To find an effective hole mass of 0.6 mₑ, within 0.1 mₑ, among 10 crystals that contain tellurium, we calculate the effective hole mass of single candidates in turn, with GLLB-SC in GPAW. Before these calculations, the structures were relaxed with a different method, r2SCAN. Earlier calculations have already provided the minimum direct gap for all candidates. They are collected in the following table.

| candidate | structure | minimum direct gap (eV) |
|---|---|---|
| NaInTe2 | I4/mcm | 1.7 |
| MgZnCd4Te6 | Cm | 1.7 |
| Zn5HgTe6 | P3m1 | 0.9 |
| Zn3HgTe4 | P3m1 | 0.8 |
| Mg4TeSe3 | P-43m | 4.3 |
| Cs2Te3 | Cmc2_1 | 1.4 |
| ZnCdHgTe3 | Imm2 | 0.6 |
| Cs2TeCl6 | Fm-3m | 4.4 |
| ZnCdTe2 | Cm | 1.5 |
| ZnCd3Te4 | Pm | 1.4 |

For crystals that contain tellurium, earlier results suggest that minimum direct gap and effective hole mass mostly rise together. A candidate with a larger minimum direct gap is therefore likely to have a larger effective hole mass, and we choose accordingly.

1. The search opens with MgZnCd4Te6. Its effective hole mass is 0.2 mₑ.
2. The value lies below the target. Moving to a larger minimum direct gap, we calculate Mg4TeSe3, whose minimum direct gap is 4.3 eV, and get 0.6 mₑ.

This is the crystal we were looking for, and the search ends here after two runs.